# Matching a wanted effective electron mass within crystals that contain zinc

Candidates: 13 crystals that contain zinc. Target effective electron mass: 0.18 mₑ, within 0.01 mₑ. Method: r2SCAN in GPAW, one candidate at a time.

Earlier calculations supply the band gap for each candidate. The table below gives them.

| candidate | band gap (eV) |
|---|---|
| ZnAlPSe (R3m) | 2.49 |
| Zn4Cd4Te5Se3 (Pm) | 1.04 |
| ZnSiO3 (R-3c) | 3.22 |
| ZnAlCdAgS4 (I-4) | 2.07 |
| ZnAl2O4 (spinel) | 4.78 |
| ZnIn4CdO8 (F-43m) | 1.67 |
| ZnBeS2 (P-4m2) | 3.53 |
| ZnCdSeS (Pm) | 1.40 |
| Zn5Cd3S8 (P3m1) | 1.68 |
| MgZn6CdO8 (Cm) | 1.28 |
| Ca2ZnO3 (P-6m2) | 1.91 |
| Mg2ZnCdSeS3 (Cm) | 2.60 |
| Zn2Al3InO8 (R-3m) | 3.48 |

Earlier results for crystals that contain zinc show a trend. Those with a larger band gap mostly have a larger effective electron mass. This guides the choice.

1. First up: ZnCdSeS, with a calculated effective electron mass of 0.14 mₑ.
2. This undershoots. The search turns to Ca2ZnO3, whose band gap is larger at 1.91 eV. The result is 0.37 mₑ.
3. Fitting a straight line to the last two points gives a band gap of about 1.49 eV. ZnIn4CdO8, at 1.67 eV, is the nearest match left. It yields 0.20 mₑ.

The search ends without a match. Based on the results so far and the rule that guided the search, the wanted crystal should have a band gap between 1.40 eV and 1.67 eV. No untried candidate falls in that range. The closest result was that of ZnIn4CdO8, at 0.20 mₑ.